Of 12 crystals of space group P4/mmm, the one whose electronic permittivity equals 6.5 to within 0.1 is to be identified. Calculations are done singly, with PBE using Quantum ESPRESSO 7.5.

For each candidate, the band gap is available from earlier work and is summarised here.

| candidate | band gap (eV) |
|---|---|
| Li2BrCl | 5.46 |
| Li5CuSO2 | 2.39 |
| BaSrF4 | 6.45 |
| Cs2HBr | 2.87 |
| Mg2SeS | 2.12 |
| Na2BrCl | 4.44 |
| TaAlPb2O6 | 1.62 |
| K2BrCl | 4.62 |
| Li4SO | 2.78 |
| Ba2ScTaO6 | 1.13 |
| CsKCl2 | 4.60 |
| Rb2IBr | 3.26 |

In earlier work on crystals of space group P4/mmm, crystals with a larger band gap have mostly shown a lower electronic permittivity. The next candidate is chosen with this in mind. The first calculation, for Li2BrCl, yielded 3.2. The value lies below the target. The next calculation was for TaAlPb2O6, which has a smaller band gap (1.62 eV), and the result was 6.5. The result matches the target of 6.5, so this is the crystal that was looked for. The search took two runs.